I looked for the pressure at which Sr2TiO4 (I4/mmm) has a lattice parameter c of 12.369 Å, allowing 0.010 Å either way, using PBEsol in Quantum ESPRESSO. The calculations can only be carried out at 0, 2, 4 and 8 GPa, so the answer is limited to these settings.

The starting point was 0 GPa, where the result was 12.479 Å. It is known that pressure usually shortens the lattice parameters. As the value was too high, the next run used 2 GPa, and the result was 12.422 Å. On a straight line through the two latest runs, the target falls at about 3.9 GPa. The run at 4 GPa, the closest available, gave 12.369 Å. With this result the target is met within the tolerance, after three runs.

The runs described above are listed below in the order in which they were made.

| pressure (GPa) | c (Å) |
|---|---|
| 0 | 12.479 |
| 2 | 12.422 |
| 4 | 12.369 |